Among 13 crystals that contain niobium, a crystal with a formation energy of -2.9051 eV/atom, within 0.1000 eV/atom, is sought. Candidates are calculated one after another with r2SCAN+rVV10, using VASP. Values of the mean nearest-neighbour distance from earlier calculations are available for all candidates and are collected below.

```
candidate     structure  mean nearest-neighbour distance (Å)
NbPtSe2S2          P3m1                                 2.49
NbW3               Ama2                                 2.62
NbPt          CsCl type                                 2.79
ZrHfTi2Nb2N6       P3m1                                 2.18
NbSnPbC             R3m                                 2.35
ZrNb3Al2C2         P3m1                                 2.38
Li2TaNbO6            C2                                 1.99
NbWMoS6              Cm                                 2.41
NbWMo2           P4/mmm                                 2.76
HfTaNb2C2          P3m1                                 2.21
ScNbPb2O6          Pmm2                                 2.04
Nb2AlN         P6_3/mmc                                 2.36
NbReSe2S2          P3m1                                 2.47
```

Earlier results for crystals that contain niobium show that those with a larger mean nearest-neighbour distance mostly have a higher formation energy. This guides the choice of candidates.

The first calculation concerns HfTaNb2C2. Its formation energy comes out at -0.6459 eV/atom.

Since the value exceeds the target, the next candidate should have a smaller mean nearest-neighbour distance. The calculation for Li2TaNbO6, whose mean nearest-neighbour distance is 1.99 Å, gives -2.8799 eV/atom.

This lies within the tolerance, and the crystal is accordingly the one being looked for.